### The band gap across crystals that contain indium and the choice of a candidate

Which of 11 crystals that contain indium has a band gap of 0.63 eV, to within 0.07 eV? To answer this, the band gap is calculated candidate by candidate with WC, using FLEUR MaX-R8.1. The structures used here were not relaxed in the present calculations but had previously been relaxed with PBE. The candidates are listed below together with their mean atomic mass, which is known beforehand.

```
candidate,structure,mean atomic mass (u)
Sr2TaInO6,C2/m,57
Ga3InO6,Cm,42
Sc2AlGaIn2N6,Cm,42
In2PN,P3m1,69
GaInP2,P-4m2,62
NbInPb2O6,P4/mmm,72
YSc2InN4,I-4m2,44
AlGaInP3,P3m1,51
In2NiCu2Ag,P-6m2,87
In2AgSn,P4/mmm,114
InCu2Ag,P4/mmm,87
```

For crystals that contain indium, earlier results indicate that a higher mean atomic mass mostly comes with a smaller band gap, so the next candidate is picked accordingly.

As the first candidate we take In2PN. Its band gap comes out at 0.00 eV.

Because the last result is too low, we move to Sr2TaInO6, whose mean atomic mass of 57 u is lower. The calculation yields 3.72 eV.

Since the result lies above the target, we turn to a crystal with a higher mean atomic mass, namely GaInP2 at 62 u. It gives 0.64 eV.

Since the value falls inside the tolerance, the search ends here with this crystal as the one sought.